### Selecting one of the nitrogen-doped crystals by its gap between filled and empty levels

We search 12 nitrogen-doped crystals for a gap between filled and empty levels of 0.19 eV, within 0.03 eV. Each candidate is calculated in turn with PBEsol in the unnamed code.

Earlier calculations provide the change in volume per atom for all candidates. They are listed here.

```
candidate,crystal structure,defect,change in volume (%)
MgSb2O6,P4_2/mnm,"N-doped, cell of 36 atoms",0.73
TiNiO3,R-3,"N-doped, cell of 40 atoms",-0.36
Ba2LaRuO6,R-3,"N-doped, cell of 30 atoms",0.35
MgZnGe2O6,R3,"N-doped, cell of 40 atoms",0.46
SrTiO3,P4/mmm,"N-doped, +1.5% biaxial strain in the (001) plane, cell of 30 atoms",0.58
ZnGa2S4,I-4,"N-doped, cell of 35 atoms",-1.81
TaAlO4,C2/m,"N-doped, cell of 36 atoms",0.55
ScIn2Cu3O6,C2/m,"N-doped, cell of 36 atoms",0.14
Al3In5Sb6P2,Pm,"N-doped, cell of 32 atoms",-3.69
Y2Ti2O7,Fd-3m,"N-doped, cell of 44 atoms",0.52
SiGeO4,C2,"N-doped, cell of 36 atoms",0.41
TaNbO5,Pm,"N-doped, cell of 28 atoms",0.00
```

For nitrogen-doped crystals, a larger change in volume per atom mostly goes with a larger gap between filled and empty levels. The choice of candidate follows this.

The search begins with N-doped TaAlO4. The calculated gap between filled and empty levels is 0.83 eV. The result exceeds the target. We move to N-doped ZnGa2S4, with a smaller change in volume per atom of -1.81 %, and get 0.19 eV. This meets the target of 0.19 eV. The search ends here.